Screening crystals that contain nitrogen for a given band gap

The aim is to find, among 9 crystals that contain nitrogen, a crystal whose band gap is 3.27 eV within 0.10 eV. Each candidate is calculated in turn with PBE+D3 in SIESTA. The following values of volume per atom for the candidates come from earlier calculations.

| candidate | structure | volume per atom (Å³) |
|---|---|---|
| AlIn2N3 | P3m1 | 14.169 |
| GaInN2 | P3m1 | 13.925 |
| Si3N4 | Fd-3m | 8.424 |
| Sn3N4 | Fd-3m | 13.917 |
| MgGeN2 | R3m | 12.383 |
| MgSnN2 | R3m | 14.666 |
| Mg2SiGeN4 | Pc | 11.478 |
| LiNO3 | R3m | 10.787 |
| Zn2SiSnN4 | Pc | 12.144 |

For crystals that contain nitrogen, earlier results show that the band gap is mostly smaller when the volume per atom is larger, so the next candidate is chosen with that in mind.

Calculated first, MgSnN2 gives a band gap of 0.00 eV. The value falls short, so the next candidate has a smaller volume per atom: LiNO3 (10.787 Å³), giving 2.21 eV. By a straight line through the last two results, the target lies at a volume per atom of roughly 8.926 Å³. Next is Si3N4 (8.424 Å³), with a result of 3.29 eV. This crystal meets the target within the tolerance, which ends the search.